Which biaxial strain in the (001) plane gives ScAl3 (Cu3Au type) the strain normal to the plane we want

This search looks for the biaxial strain in the (001) plane that gives ScAl3 (Cu3Au type) a strain normal to the plane of 0.392 %, within 0.070 %. All runs use PBE in GPAW. Runs can only be done at the following settings: -1.5, -0.75, +0.75 and +1.5 %.

The first run, at +0.75 %, gives -0.371 %. So far the result is too low. The physics helps here: a crystal that is stretched in a plane usually gets thinner across it. Following that, we go to -0.75 %, which gives 0.356 %. This falls inside the tolerance, so the search is finished.